The aim was to find the biaxial strain in the (010) plane at which the in-plane stress of H4C9N2O (C2/m) reached −0.41 GPa within 0.08 GPa. This was determined from r2SCAN+D3(BJ) calculations in the unnamed plane-wave code. The grid of settings comprised -2, -1, +1 and +2 % only.

Starting at +2 %, we obtained 0.67 GPa.

The run so far had given a value that was too high. The next setting, −1 %, was taken on the side indicated because more stretching needs more tensile stress. It yielded −0.43 GPa.

The target was met at −1 %, where the calculation gave −0.43 GPa.